Target: a minimum optical phonon frequency of 26.93 cm⁻¹, within 6.00 cm⁻¹, among 8 crystals that contain phosphorus. Method: PET-OMat-S in UPET, one candidate per run.

For each candidate, the table lists the bulk modulus obtained in earlier calculations.

\begin{tabular}{lrr}
\hline
candidate & structure & bulk modulus (GPa) \\
\hline
Al2Sb6PN7 & Cm & 64.65 \\
Al4In2As5P & P3m1 & 71.25 \\
In3AsP2 & P-4m2 & 54.20 \\
MnMoP2 & P-3m1 & 164.64 \\
WP2O8 & Pnnm & 101.12 \\
TaNb4P5 & P-6m2 & 186.65 \\
GaIn2B2P5 & R3m & 79.46 \\
MoP & NiAs type & 195.61 \\
\hline
\end{tabular}

A guide for the search comes from earlier results for crystals that contain phosphorus. Within this group, a higher bulk modulus mostly goes with a higher minimum optical phonon frequency. We start with WP2O8. Its minimum optical phonon frequency comes out as 61.63 cm⁻¹. The value is too high. We move to a lower bulk modulus and take Al2Sb6PN7 (64.65 GPa), which gives 25.65 cm⁻¹. The result matches the target of 26.93 cm⁻¹ within the tolerance, and this crystal is the one sought. The search ends after two runs.